At which pressure does the density of FeCu2Sn (Amm2) reach 9.25 g/cm³, within 0.02 g/cm³? This is answered with SevenNet-0 calculations in SevenNet. Only the following settings can be run: 0, 2, 4 and 6 GPa.

A first calculation at 0 GPa gives 8.84 g/cm³. Current value: too low. Because pressure raises the density, the search moves toward 4 GPa. Result: 9.12 g/cm³.

From the last two results, a straight line meets the target at roughly 5.9 GPa. The run at 6 GPa, the closest available, gives 9.24 g/cm³. The result falls within the tolerance. No further runs are needed.

The table below lists all runs described above, in the order in which they were made.

```
pressure (GPa)  density (g/cm³)
0                          8.84
4                          9.12
6                          9.24
```